### The strain along [100] under uniaxial stress at which CsSnIBrCl (P4/mmm) attains a given transverse strain

For CsSnIBrCl (P4/mmm), the aim is a transverse strain of 0.33 %, within 0.03 %, by adjusting the strain along [100] under uniaxial stress. Each run is calculated with r2SCAN in VASP. No settings other than -2.4, -1.2, +1.2 and +2.4 % were accessible to the calculations.

The initial run at +1.2 % yields -0.14 %.

The result is too low, and because a crystal that is stretched in one direction usually shrinks across it, the search moves to -2.4 %, where the value is 0.32 %.

With this value inside the tolerance, no further runs are needed.